## Picking a crystal from crystals of three elements by its band gap

We search 16 crystals of three elements for a band gap of 4.8 eV, within 0.2 eV, running HSE06@PBE in GPAW for one candidate at a time. Before these calculations, the structures were relaxed with r2SCAN. The mean atomic masses of all candidates are available beforehand and listed here:

```
candidate,structure,mean atomic mass (u)
Rb5AgTe3,P-62m,102
SiGeO4,P2/c,27
NaNbO3,R3c,33
Lu2MgO4,I4/mmm,63
Mg2As2O7,C2/m,28
CaSnO3,cubic perovskite,41
GaIn3P4,P3m1,67
YIn4N5,I4/m,62
Tl3AsSe3,R3m,132
Si3GeO8,C2,24
BaCd2As2,P-3m1,102
K2MgCl4,I4/mmm,35
Pb2SeS,C2/m,131
SiGeO4,F-43m,27
CsAuCl3,I4/mmm,87
SrZrO2,R3m,53
```

Among crystals of three elements, a higher mean atomic mass has mostly gone with a smaller band gap in earlier results, and this guides which candidate we try.

The first candidate is CsAuCl3, with a band gap of 1.4 eV. That's too low, so next is a crystal with a lower mean atomic mass: NaNbO3, at 33 u. It gives 4.8 eV. This crystal meets the target, and the search ends after two runs.